Looking among crystals that contain tellurium for one with a given shear modulus

The aim is to find, among 11 crystals that contain tellurium, a crystal whose shear modulus is 19 GPa to within 1 GPa. Each candidate is calculated in turn with PET-OMat-S using UPET. The candidates and their volumes per atom, as obtained in earlier calculations, are as follows:

```
candidate,structure,volume per atom (Å³)
Mg3Zn5Cd2Te10,Pm,32.364
ZnPb2Te2Se,I4/mmm,31.906
Be6TeSe5,Cm,18.210
Bi2TeO2,I4/mmm,20.768
CrGeTe2,P-3m1,25.840
Cd3HgTe3S,P3m1,33.810
GeSn4Te5,R-3m,31.638
MnPtTe2,Imm2,22.310
ZnIn2Te2Se2,Fmm2,32.013
NaSbTe2,R-3m,32.419
ZnBeCd3Te4Se,C222,30.640
```

In earlier results for crystals that contain tellurium, those with a larger volume per atom have mostly had a lower shear modulus, and this guides the choice here.

The search begins with NaSbTe2, for which the shear modulus is 15 GPa. That is too low, so the next candidate should have a volume per atom that is smaller: ZnBeCd3Te4Se, with 30.640 Å³. It gives 19 GPa. That matches the target of 19 GPa, and the search ends after two runs.